Screening crystals of three elements for a wanted formation energy

Which of 11 crystals of three elements has a formation energy of -0.4116 eV/atom, within 0.0800 eV/atom? To answer this, candidates are calculated one after another with PBEsol in the unnamed plane-wave code.

Earlier calculations give the following values of mean nearest-neighbour distance for the candidates.

| candidate | structure | mean nearest-neighbour distance (Å) |
|---|---|---|
| TiNbMo2 | F-43m | 2.737 |
| Zr3VN4 | Cmmm | 2.207 |
| In5Sb2P3 | Imm2 | 2.595 |
| Cu2AgSn | Pmn2_1 | 2.698 |
| TiTaN | P3m1 | 2.107 |
| Co3PtSi8 | C2/m | 2.300 |
| BaGa3Cu | I4mm | 2.683 |
| TaCrO4 | I4_1md | 1.939 |
| BeCu3S4 | P-43m | 2.132 |
| Zr2TiN3 | I4/mmm | 2.171 |
| GaAuTe2 | I4/mcm | 2.832 |

Among crystals of three elements, a larger mean nearest-neighbour distance has mostly come with a higher formation energy in earlier results. The search used this to decide which candidate to try. Zr2TiN3 is calculated first, with a result of -1.8749 eV/atom. The result is below the target, so we choose a crystal with a larger mean nearest-neighbour distance, namely BaGa3Cu (2.683 Å). It gives -0.3818 eV/atom. This crystal is therefore the one the search was looking for.